Tuning the volume per atom of SiSn (Cm) by strain along [010] under uniaxial stress

We run GPAW with PBE at several values of the strain along [010] under uniaxial stress until the volume per atom of SiSn (Cm) lies within 0.020 Å³ of 27.627 Å³. We restrict the calculations to the settings -0.75, 0, +0.75 and +1.5 %, since the setup admits no others.

Starting at 0 %, we find 27.508 Å³.

The current value is too low. Since stretching a crystal usually gives it more volume, the search moves to +0.75 %, which gives 27.625 Å³. This lies within the tolerance, and the search ends after two runs.